# Matching a wanted density among crystals of three elements

We search 15 crystals of three elements for a density of 2.6 g/cm³, allowing a deviation of 0.4 g/cm³. The calculations, one candidate at a time, use PBE in VASP.

The mean atomic mass of every candidate is known in advance and is given in the following table.

```
candidate          mean atomic mass (u)
Li6BrF5 (P2/m)                       18
CoRuO3 (R3c)                         42
InSn2N (P6_3/mmc)                    92
W4CS (I-4m2)                        130
CaV2C2 (P4mm)                        33
Co3Ni4Cu (P4mm)                      59
Ta3Nb3Pb2 (R32)                     154
TaGa2Ag (I4/mmm)                    107
Li5PO (F-43m)                        12
La3LuO6 (Pm)                         69
Cd2Cu2N (P4/mmm)                     73
MnNi6Pd (P4/mmm)                     64
Mg2CdSe3 (P-3m1)                     66
Sc4Se3S (Pm-3m)                      56
ZrHf3N4 (Imm2)                       85
```

For crystals of three elements, earlier results suggest that a higher mean atomic mass mostly goes with a higher density. This trend helps us decide which candidate to try next. Our first choice is InSn2N. Its density is 7.1 g/cm³. The result lies above the target. Following the rule of thumb, we pick a crystal whose mean atomic mass is lower, namely CoRuO3 (42 u), and obtain 6.7 g/cm³. Since we are above the target, the next candidate should have a lower mean atomic mass. We choose Li6BrF5, whose mean atomic mass is 18 u, and get 2.6 g/cm³. With this result the search is over, because this crystal is the one being sought.